Determination of the share of Sc replaced by Bi at which Sc2GeTe2Se2 (Pmm2) attains a target formation energy

For Sc2GeTe2Se2 (Pmm2), the share of Sc replaced by Bi giving a formation energy of −0.5570 eV/atom, with a tolerance of 0.0400 eV/atom, was searched for. The calculations were carried out at the MACE-MPA-0 level using MACE 0.3.16. For this search, computations are limited to the settings 0, 25, 50, 75 and 100 %.

At 0 %, a value of −0.9956 eV/atom was obtained in the first run.
A value below the target was obtained in the first run, which used a setting at one end of the range. The search is therefore continued on the one remaining side, with 25 %. The result is −0.7885 eV/atom.
The last two results, joined by a straight line, place the target at about 53 %. At 50 %, the nearest setting available, −0.5823 eV/atom was obtained.
The tolerance is met, and the search is concluded with three runs in total.

The following table lists every run in the sequence in which it was carried out.

```
share replaced (%)  formation energy (eV/atom)
0                                      −0.9956
25                                     −0.7885
50                                     −0.5823
```